The task is to find which of 13 single layers that contain sulfur has an energy above the bulk of 0.37 J/m², within 0.01 J/m². The energy above the bulk is calculated for one candidate at a time, with r2SCAN+D3(BJ) in VASP 6.6.1.

Earlier calculations give the mean nearest-neighbour distance for every candidate. They are listed below.

```
candidate	mean nearest-neighbour distance (Å)
VSbS4	2.4011
HfTiS4	2.4532
SnTeS	2.7253
PtSn2Se5S	2.5036
In6Te2Se3S	2.6498
ReMo2Se3S3	2.4254
W3Se2S4	2.4323
Zr2PtSnS8	2.4702
Cu2TeS	2.3604
In2S3	2.5729
TiPt2Se4S2	2.4365
W2MoSe2S4	2.4281
ZrHf3Se3S5	2.5699
```

The choice of candidates is guided by earlier results. For single layers that contain sulfur, those with a larger mean nearest-neighbour distance mostly have a lower energy above the bulk.

The first run is for PtSn2Se5S. It gives 0.30 J/m².

Too low a value calls for a smaller mean nearest-neighbour distance. The next candidate is W3Se2S4, at 2.4323 Å. The result is 0.46 J/m².

A linear estimate from the last two results gives a mean nearest-neighbour distance of about 2.4724 Å. The closest remaining candidate is Zr2PtSnS8, with 2.4702 Å. Its result is 0.33 J/m².

By a straight line through the last two points, the target lies near a mean nearest-neighbour distance of 2.4585 Å. Of the candidates left, HfTiS4 is closest, with 2.4532 Å. It yields 0.37 J/m².

This is within the tolerance. This crystal is the one sought.